We sought the crystal among 11 crystals of space group P3m1 whose minimum direct gap is 1.505 eV, within 0.100 eV. The minimum direct gap was calculated for one candidate at a time with PBE in GPAW. The crystal structures had been relaxed beforehand with a different method, PBEsol. The table below gives the known mean atomic mass for each candidate.

| candidate | mean atomic mass (u) |
|---|---|
| GaB3P2N2 | 24 |
| Mg2SeS | 40 |
| MgCd3TeSe3 | 91 |
| MgZn2TeS2 | 58 |
| TiSi5C6 | 22 |
| AuSbO2 | 88 |
| AlGa3Sb4 | 90 |
| Cd3HgTe4 | 131 |
| Y2GaN3 | 48 |
| Al2InAsP2 | 51 |
| Si3SnO8 | 28 |

Earlier results for crystals of space group P3m1 show that those with a higher mean atomic mass mostly have a smaller minimum direct gap. This trend guides the choice of candidates.

We started with MgCd3TeSe3, which gave 0.720 eV. The value was too low. The next candidate, MgZn2TeS2, has a lower mean atomic mass of 58 u, and it gave 0.574 eV. The result for MgZn2TeS2 moved away from the target, against the rule of thumb. So the mean atomic mass is not all that counts. Since the value was below the target, we chose a crystal with a lower mean atomic mass. The choice was GaB3P2N2, at 24 u, which gave 0.583 eV. With the result below the target, we turned to TiSi5C6, whose mean atomic mass of 22 u is lower. It yielded 1.416 eV. It is therefore the crystal that was looked for. The search required four runs.